**Adjusting the thickness of a hydrogen-capped film with (110) faces to set the band gap of Ge (diamond)**

We sought the thickness of a hydrogen-capped film with (110) faces at which Ge (diamond) had a band gap of 0.9 eV, within 0.1 eV, and answered the question with PBEsol in Quantum ESPRESSO. Calculations could be performed at 4, 6, 8 and 10.1 Å, and at these settings alone.

The search began at 4 Å, where the value came out at 1.8 eV.

The first run used the extreme setting at one end of the available range, and its value was already too high. Only settings on one side of it could therefore bring the value down, and the next run used 8 Å, which gave 0.9 eV. Since the value was within the tolerance, the search concluded, having required two runs in all.